Finding the strain along [001] under uniaxial stress that gives Si3GeSn2 (Imm2) a chosen mean nearest-neighbour distance

Calculations with PBEsol in VASP 6.6.1 are used to answer one question: at which strain along [001] under uniaxial stress does Si3GeSn2 (Imm2) reach a mean nearest-neighbour distance of 2.475 Å, within 0.001 Å? The choice is restricted. Runs are possible at -1.6, -0.8, 0, +0.8 and +1.6 %, and not at values in between.

The search begins at 0 %, and this run gives 2.473 Å.
Here the result is too low. Since stretching a crystal usually moves its atoms apart, we can tell where to look rather than guess. The next run uses +1.6 %, and it yields 2.478 Å.
From the last two points, a straight line predicts the target at roughly +0.64 %. At +0.8 %, the nearest available setting, we get 2.475 Å.
We are now within the tolerance, and the search is complete.